We look for the pressure that brings the density of ScTaPb2O6 (P4/mmm) to 9.577 g/cm³ (tolerance 0.040 g/cm³), using PBEsol in VASP. Runs are possible only at 0, 4, 8 and 16 GPa.

At 4 GPa, the first result is 9.386 g/cm³. With the value too low, the search turns to 16 GPa, because pressure raises the density. The run gives 9.922 g/cm³.

The last two runs, joined by a straight line, point to about 8.3 GPa. The next run, at 8 GPa, the nearest available setting, gives 9.576 g/cm³. With this result inside the tolerance, the search ends. It takes three runs in all.